Out of 11 sheets that contain selenium, we want the one with a band gap of 1.354 eV within 0.050 eV. The band gap comes from rev-vdW-DF2 calculations in Quantum ESPRESSO, done candidate by candidate.

Earlier calculations give the mean nearest-neighbour distance for each candidate, as listed below.

```
candidate                            form  mean nearest-neighbour distance (Å)
Sc2Te2Se                         2 layers                                 2.83
AlGe2SbSe5                   single layer                                 2.73
GeTeSe                       single layer                                 2.70
PtSeS                            3 layers                                 2.44
SnSeS                parallel, Se over Sn                                 2.65
WSe2                  parallel, Se over W                                 2.54
HgGeSe2     turned 180°, Se over a hollow                                 2.62
GeBiSbSe4                    single layer                                 2.80
ZrSe2                        single layer                                 2.69
MoTeSe      turned 180°, Te over a hollow                                 2.61
AgBiP2Se6                    single layer                                 2.35
```

For sheets that contain selenium, earlier results show a band gap that is mostly smaller where the mean nearest-neighbour distance is larger. We let this guide which candidate to try.

1. The first candidate is GeBiSbSe4. Its band gap comes out as 0.000 eV.
2. That is too low, so next we take a crystal with a smaller mean nearest-neighbour distance: PtSeS, whose mean nearest-neighbour distance is 2.44 Å. It gives 0.328 eV.
3. The result is below the target. We move to a smaller mean nearest-neighbour distance and pick AgBiP2Se6 (2.35 Å), which gives 1.378 eV.

That is within the tolerance, so this is the crystal we were looking for.